Among 12 crystals that contain germanium, one with an elastic constant C12 of 57.2 GPa within 2.0 GPa is sought. GFN1-xTB calculations in tblite 0.8.0, one candidate at a time. Each candidate's volume per atom is already known from earlier calculations:

```json
[
  {"candidate": "Ge5C7", "structure": "P3m1", "volume per atom (Å³)": 11.6},
  {"candidate": "SiGeSn2", "structure": "P-4m2", "volume per atom (Å³)": 27.9},
  {"candidate": "SiGe", "structure": "P6_3mc", "volume per atom (Å³)": 23.1},
  {"candidate": "Si4GePbN8", "structure": "R3m", "volume per atom (Å³)": 10.0},
  {"candidate": "Si2Ge", "structure": "P3m1", "volume per atom (Å³)": 22.7},
  {"candidate": "Ge7C", "structure": "P-43m", "volume per atom (Å³)": 21.3},
  {"candidate": "GeC7", "structure": "P-43m", "volume per atom (Å³)": 7.1},
  {"candidate": "Si3Ge4Sn2C", "structure": "R3m", "volume per atom (Å³)": 22.2},
  {"candidate": "Si14GeSn", "structure": "P-42m", "volume per atom (Å³)": 22.6},
  {"candidate": "Si8Ge3Sn", "structure": "P3m1", "volume per atom (Å³)": 23.3},
  {"candidate": "TiGe3C4", "structure": "P3m1", "volume per atom (Å³)": 12.2},
  {"candidate": "Ge4Sn5C", "structure": "R3m", "volume per atom (Å³)": 24.9}
]
```

In earlier results for crystals that contain germanium, volumes per atom and elastic constants C12 mostly move in opposite directions: a larger volume per atom usually means a lower elastic constant C12. This guides the choice.

The first candidate, Si4GePbN8, gives 92.1 GPa.

The result is too high, which points to a larger volume per atom. The next candidate is therefore TiGe3C4, with a volume per atom of 12.2 Å³, and it gives 107.5 GPa.

For TiGe3C4 the value went the wrong way, so volume per atom is not the only factor. Continuing. To bring the value down, we try Si3Ge4Sn2C, with a volume per atom of 22.2 Å³, which is larger. It returns 66.0 GPa.

By a straight line through the last two results, the target lies near a volume per atom of 24.3 Å³. Ge4Sn5C, at 24.9 Å³, comes nearest and gives 58.5 GPa.

Close enough to 57.2 GPa, so this is the crystal sought.